Finding a target band gap among crystals that contain selenium

Using PBE0@PBE in GPAW 26.7.0, I compute the band gap of one candidate after another among 13 crystals that contain selenium until one is at 3.8 eV to within 0.1 eV. Before these runs, the structures were relaxed with PBEsol. Candidates with their mean atomic mass, known in advance:

```json
[
  {"candidate": "Cs2H2SeSO8", "structure": "Pc", "mean atomic mass (u)": 36.2},
  {"candidate": "Al3GaSe6", "structure": "R3", "mean atomic mass (u)": 62.4},
  {"candidate": "ZrCdAu6Se6", "structure": "R3", "mean atomic mass (u)": 132.8},
  {"candidate": "Ba2TeSeO6", "structure": "Pm", "mean atomic mass (u)": 57.7},
  {"candidate": "MgAl2Se2S2", "structure": "C2", "mean atomic mass (u)": 42.9},
  {"candidate": "Y2CdSe4", "structure": "spinel", "mean atomic mass (u)": 86.6},
  {"candidate": "Si3SnSe4S4", "structure": "P1", "mean atomic mass (u)": 53.9},
  {"candidate": "K2Se", "structure": "antifluorite", "mean atomic mass (u)": 52.4},
  {"candidate": "LiIn2AgSe4", "structure": "I-4", "mean atomic mass (u)": 82.5},
  {"candidate": "ZrSnSe4", "structure": "I-4", "mean atomic mass (u)": 87.6},
  {"candidate": "Zn6Te5Se", "structure": "P3m1", "mean atomic mass (u)": 92.4},
  {"candidate": "Pb6Te4SeS", "structure": "Cmmm", "mean atomic mass (u)": 155.4},
  {"candidate": "Cd3Te2Se", "structure": "Cm", "mean atomic mass (u)": 111.9}
]
```

For crystals that contain selenium, earlier results suggest that when the mean atomic mass is higher, the band gap is mostly smaller. That guides my next pick.

Candidate 1 is Y2CdSe4. Result: 2.2 eV. The result is below the target, so I picked Si3SnSe4S4, with a lower mean atomic mass of 53.9 u. Result: 3.3 eV. By a straight line through the last two points, the target lies at a mean atomic mass of about 39.0 u. Of the candidates left, Cs2H2SeSO8 is closest with 36.2 u. It gives 6.8 eV. A straight line through the last two results puts the target at a mean atomic mass of about 51.4 u. Among those left, K2Se comes nearest (52.4 u), and it gives 3.8 eV. Good enough: this crystal meets the target, and it took four runs.